# BeO (P4_2/mnm): finding the strain along [100] under uniaxial stress for a given band gap

Find the strain along [100] under uniaxial stress that brings the band gap of BeO (P4_2/mnm) to 8.048 eV within 0.006 eV. Calculations use r2SCAN in VASP 6.6.1. The runs are restricted to -3, -2, -1 and 0 %, and no other settings are available.

Run 1 at -2 %: 8.141 eV. The result is too high. To find the direction a second run is needed: at 0 % it gives 8.051 eV. This is within the tolerance of the target, so the search ends here.